An ionisation energy of 5.94 eV, to within 0.09 eV, is sought among 10 films with (11-20) faces. One candidate at a time is calculated with PBEsol in the unnamed code.

Values of the band gap are available for all candidates from earlier calculations. They are set out in the following table.

```
candidate	crystal structure	film	band gap (eV)
ZnAlPS(11-20)	–	13 Å, P at the surface	1.69
ZnS(11-20)	P6_3mc	5.7 Å	2.69
YAlInN3(11-20)	P3m1	8.1 Å	0.84
Mg2ZnO3(11-20)	P-3m1	7.5 Å	1.23
NaTaO3(11-20)	R3c	11.0 Å	3.04
Zn4CdS5(11-20)	R3m	5.8 Å	2.23
HfSiC2(11-20)	R3m	8.2 Å	0.74
In2AsN(11-20)	P3m1	7.7 Å	0.39
KHgAs(11-20)	P6_3/mmc	4.5 Å	1.10
In2TlP3(11-20)	P3m1	4.2 Å	1.55
```

Among films with (11-20) faces, those with a larger band gap have mostly been found to have a higher ionisation energy as well. The choice is guided accordingly. A first calculation is made for YAlInN3(11-20), giving 3.95 eV. Since the result is too low, a larger band gap is required. The candidate Zn4CdS5(11-20) (2.23 eV) gives 5.98 eV. The search is ended here, since this crystal is the one sought. It was found after two runs.